### Adjusting pressure to reach a set mean nearest-neighbour distance in MoAsBr (R3m)

The question was which pressure gave MoAsBr (R3m) a mean nearest-neighbour distance of 2.5601 Å, within 0.0005 Å. It was answered with calculations using PBE+D3(BJ) in GPAW 26.7.0. Only the settings 0, 0.5, 1 and 2 GPa were available for the runs.

At 0 GPa, the first run gave 2.5657 Å.

Because pressure usually brings the atoms closer together, a result that was too high indicated which side to search next. The workflow ran 1 GPa and obtained 2.5604 Å.

The result lay close enough to the target of 2.5601 Å, so the search stopped here.